A search was made among 14 crystals that contain germanium for a density of 6.46 g/cm³, within 0.20 g/cm³, with each candidate calculated in turn using WC in SIESTA.

The table below gives the known mean atomic mass of each candidate.

| candidate | mean atomic mass (u) |
|---|---|
| ZrGeO4 (P-4m2) | 37.98 |
| GeO2 (P6_222) | 34.88 |
| GeSn2C (Pm) | 80.52 |
| Pt2SiGe (Pmc2_1) | 122.72 |
| SiGe9 (R3m) | 68.18 |
| Si4GeC3 (P-43m) | 27.63 |
| GeO2 (rutile) | 34.88 |
| NbGe3O8 (Cmmm) | 36.57 |
| LaCo2Ge2 (I4/mmm) | 80.41 |
| GeSnSe4 (I-4) | 84.54 |
| Hf3GeO8 (Immm) | 61.34 |
| Pd4SiGe3 (Pm) | 83.96 |
| Sc2SiGeO7 (Cm) | 27.51 |
| GeSnO4 (Pmmm) | 42.56 |

Earlier results for crystals that contain germanium showed that those with a higher mean atomic mass mostly had a higher density, and this guided the choice of candidates. Starting with GeO2 (rutile), the calculation gave 5.97 g/cm³. As the value fell short of the target, the next candidate was GeSnO4, whose mean atomic mass was higher at 42.56 u. The result was 6.29 g/cm³. This crystal matched the target of 6.46 g/cm³, and the search ended after two runs.